Target: mean nearest-neighbour distance of Y2GaInS6 (P-6m2) equal to 2.4617 Å (tolerance 0.0030 Å). Varied: pressure. Method: LDA, VASP 6.6.1. No runs are provided outside the set 0, 1.5, 3, 4.5 and 6 GPa.

The search starts at 0 GPa, which gives 2.4891 Å. Value so far: too high. Physically, pressure usually brings the atoms closer together. The search therefore moves to 3 GPa, with the result 2.4601 Å. This value meets the target within the tolerance, and the search is finished after two runs. The interpolated setting for exactly 2.4617 Å is about 2.83 GPa.